Goal: a net spin moment per atom of 2.1 μB, with a tolerance of 0.1 μB. Candidates: 10 crystals of four elements. Method: rSCAN in VASP 6.6.1, one crystal per run. Before these calculations, all structures had been relaxed with r2SCAN.

The density of states near the Fermi level of every candidate is known from earlier calculations and listed below.

| candidate | structure | DOS within 0.2 eV of the Fermi level (states/eV per atom) |
|---|---|---|
| Sr2ZrRuO6 | P4/mmm | 0.2 |
| MnFeNiPt | P4mm | 0.8 |
| SrCrInO4 | I4mm | 0.1 |
| In2CuGeO6 | P-6m2 | 0.1 |
| FeRuBi2O6 | R-3m | 0.3 |
| Hf2Cr3CN4 | R-3m | 0.2 |
| TiFeNiPt | P4mm | 0.8 |
| AlRuBi2O6 | R-3m | 0.3 |
| ZrCr2MoN4 | P3m1 | 0.4 |
| Fe5Co2Ni2Pt | P4mm | 0.7 |

The choice rests on earlier results for crystals of four elements. There, the net spin moment per atom is mostly larger where the density of states near the Fermi level is higher.

1. FeRuBi2O6 comes first, with a net spin moment per atom of 0.6 μB.
2. Too low. A crystal with a higher density of states near the Fermi level comes next: MnFeNiPt, at 0.8 states/eV per atom. It gives 2.1 μB.

The search ends here, after two runs. This crystal is the one sought.